# Matching a target maximum zone-centre phonon frequency without LO shift within a set of crystals that contain antimony

We search 10 crystals that contain antimony for a crystal with a maximum zone-centre phonon frequency without LO shift of 678.7 cm⁻¹, accepting deviations up to 20.0 cm⁻¹. Each candidate is calculated separately with SevenNet-l3i5 in SevenNet 0.13.0. Already available for every candidate is the mean atomic mass, listed in the following table.

```
candidate	mean atomic mass (u)
BSbO4 (I4_1/amd)	33
ZnPbSb4O12 (P-31m)	53
Na2Sb2S3O3 (R3)	43
In3SbP2 (I-4m2)	88
Al3Ga2Sb2P3 (R3m)	56
Ba2Sb2O5 (P2_1/c)	66
SrCd2Sb2 (P-3m1)	111
Ga7SbAs2P4 (Cm)	63
TiFeSb4 (I422)	98
Li3SbTe3S (R3m)	70
```

The choice of candidate follows a trend seen in earlier results for crystals that contain antimony: where the mean atomic mass is higher, the maximum zone-centre phonon frequency without LO shift is mostly lower.

The first candidate is Al3Ga2Sb2P3, for which the maximum zone-centre phonon frequency without LO shift comes out as 416.6 cm⁻¹. Because the last result is too low, we move to BSbO4, whose mean atomic mass of 33 u is lower. The calculation yields 915.1 cm⁻¹. From the last two results on a straight line, the target lies at about 44 u in mean atomic mass. The run on Na2Sb2S3O3 (43 u) gives 636.1 cm⁻¹. With the target set at 678.7 cm⁻¹, the computed values and the rule behind the search indicate that the crystal sought should have a mean atomic mass somewhere between 33 u and 43 u. None of the untried candidates lies in that range, so the search ends after three runs. The result that came nearest was 636.1 cm⁻¹, obtained for Na2Sb2S3O3.